## Finding the share of Sc replaced by Ti that gives a target distance to the site's neighbours for ScAl3 (Cu3Au type)

Target: distance to the site's neighbours of ScAl3 (Cu3Au type) equal to 2.889 Å within 0.003 Å, varying share of Sc replaced by Ti. Method r2SCAN, code VASP 6.6.1. Only 0, 6.25, 12.5 and 25 % can be run, and nothing in between.

A first run at 12.5 % yields 2.845 Å. Below the target, and one run cannot tell which way to move. At 25 %: 2.837 Å. Wrong direction. Going to the other side, at 6.25 %, gives 2.846 Å. Right direction, too short. Going further, to 0 %, gives 2.889 Å. The target was 2.889 Å, and this result is within the tolerance, which ends the search.